Calculations with PBEsol in Quantum ESPRESSO, one candidate at a time, are used to find which of 11 crystals of space group Cmcm has a mean nearest-neighbour distance of 2.0819 Å, within 0.0400 Å.

We already know the mean atomic mass of all candidates:

| candidate | mean atomic mass (u) |
|---|---|
| Li4GeO4 | 18.27 |
| ScZr3N | 66.53 |
| Ti2NbN3 | 38.44 |
| LiVFeO4 | 25.39 |
| Ag2SiO3 | 48.64 |
| NaFeF3 | 27.17 |
| YGa | 79.31 |
| Sc3Co2Ge3 | 58.83 |
| Li2La2Si3 | 53.71 |
| Al2O3 | 20.39 |
| LaMg2Ni | 61.55 |

We can be guided by a trend seen before in crystals of space group Cmcm: those with a higher mean atomic mass mostly have a larger mean nearest-neighbour distance. Our first choice is ScZr3N, which gives 2.3691 Å. The result is above the target. The next candidate should have a lower mean atomic mass, so we take Li2La2Si3 (53.71 u) and obtain 2.6876 Å. Contrary to the rule of thumb, Li2La2Si3 takes us further from the target. Other factors besides the mean atomic mass must play a role, and we carry on. Since the value is too high, we look for a lower mean atomic mass. Al2O3, at 20.39 u, gives 1.8711 Å. From a straight line through the last two results we estimate a mean atomic mass of 28.99 u. The nearest candidate left is NaFeF3, with 27.17 u, giving 2.1075 Å. We have found the crystal we were looking for, which ends the search.